The question was which of 16 crystals that contain bismuth had a formation energy of -1.282 eV/atom, within 0.100 eV/atom. We calculated the formation energy one candidate at a time, with PBEsol in VASP. Each candidate had a volume per atom from previous calculations. These values are listed below.

| candidate | structure | volume per atom (Å³) |
|---|---|---|
| Na6BiSb | P-6m2 | 29.619 |
| KBi2 | cubic Laves | 35.171 |
| Be2BiI | P3m1 | 25.485 |
| SrZrPt2Bi2 | R3m | 25.210 |
| NaBiO3 | R3c | 13.348 |
| LuInRh2Bi | I4mm | 22.542 |
| In4B4Bi5As3 | Pmm2 | 25.021 |
| Al4In4Bi4As3P | Imm2 | 29.391 |
| LuAl2BiO6 | Fm-3m | 10.125 |
| LiBiO3 | R3 | 12.560 |
| SrFe2Bi2 | I4/mmm | 23.260 |
| SrCuBiS3 | Cmcm | 21.900 |
| Ca2TiBiO6 | Fm-3m | 13.470 |
| GaBiH6 | Fm-3m | 13.884 |
| LiBiO3 | C2/m | 13.620 |
| Na5Sr2Bi3 | I4/mmm | 34.482 |

For crystals that contain bismuth, earlier data linked volume per atom and formation energy. A larger volume per atom mostly came with a higher formation energy. That guided which candidate we tried.

A first calculation on LuAl2BiO6 gave a formation energy of -2.701 eV/atom. The value fell short, so we moved to a larger volume per atom. SrFe2Bi2, at 23.260 Å³, gave 0.006 eV/atom. That was too high. So a crystal with a smaller volume per atom came next: NaBiO3, with 13.348 Å³. It gave -1.189 eV/atom. That result lay within the tolerance. This was the crystal looked for, found after three runs.